**Finding the share of Ga replaced by Al at which Ga4Te2SeS (P3m1) reaches a given lattice parameter c**

The task is to find the share of Ga replaced by Al for which the lattice parameter c of Ga4Te2SeS (P3m1) equals 16.15 Å, allowing 0.02 Å. Runs are done with PBE+D3(BJ) in VASP. We are restricted to 0, 25, 50, 75 and 100 %. Any other setting cannot be run.

Starting at 25 % gives 16.21 Å.

Result above target, direction not yet known. A further run at 0 % gives 16.11 Å. Between 0 % and 25 % there is no further setting, and the target of 16.15 Å sits between them. Neither result is within tolerance. Nearest: 0 %, giving 16.11 Å. Interpolating linearly gives about 10 %.